### Finding the biaxial strain in the (001) plane that gives IrRuSiGe (P4mm) a chosen mean nearest-neighbour distance

The question is which biaxial strain in the (001) plane gives IrRuSiGe (P4mm) a mean nearest-neighbour distance of 2.5556 Å, with a tolerance of 0.0008 Å. Runs with PBE in GPAW settle it. The setting must come from the list -1, -0.5, 0, +0.5 and +1 %, as these are the only values at which a run is possible.

The first run, at 0 %, gives 2.5636 Å. The value so far is too high. Since stretching a crystal usually moves its atoms apart, the next run moves to -1 %, which gives 2.5556 Å. Here the result reaches the target of 2.5556 Å within the tolerance, and the search ends.